### Finding the biaxial strain in the (110) plane at which MnFeNi9Pt (P4mm) reaches a set density

This search varies the biaxial strain in the (110) plane for MnFeNi9Pt (P4mm). The target density is 10.775 g/cm³, within 0.020 g/cm³. Each run is a calculation with PBEsol in VASP 6.6.1. Only the settings -2.4, -1.6, -0.8 and 0 % can be computed.

The search starts at -1.6 %. The result is 10.662 g/cm³. The value is too low. We know that stretching a crystal usually lowers its density. So we move to -2.4 %. The result is 10.763 g/cm³. The target 10.775 g/cm³ is met within the tolerance. The search ends here.